The question was at which strain along [0001] under uniaxial stress the volume per atom of CuI (wurtzite) comes to 26.831 Å³, within 0.020 Å³. We answered it with MS2 calculations in GPAW. Only the settings 0, +1, +2 and +3 % can be computed.

A first calculation at +3 % yielded 27.179 Å³. So far the result is too high. It is known that stretching a crystal usually gives it more volume. The search therefore moves to +2 %. There the value is 27.066 Å³. From the last two runs, a linear estimate puts the target at about -0.1 %. The run at the nearest setting, 0 %, yielded 26.836 Å³. This meets the tolerance. In total, the search required three runs.